For SiGePb2C4 (P3m1), which pressure gives a volume per atom of 14.8 Å³, to within 0.1 Å³? Calculations with MACE-MPA-0, run in MACE, will tell us. Calculations can only be run at the following settings: 0, 5, 10 and 15 GPa.

At 10 GPa, the first calculation gives 14.0 Å³. The value so far is too low. Since pressure lowers the volume per atom, the next setting should be 0 GPa, which gives 14.8 Å³. This result is close enough to the target, so no further runs are needed.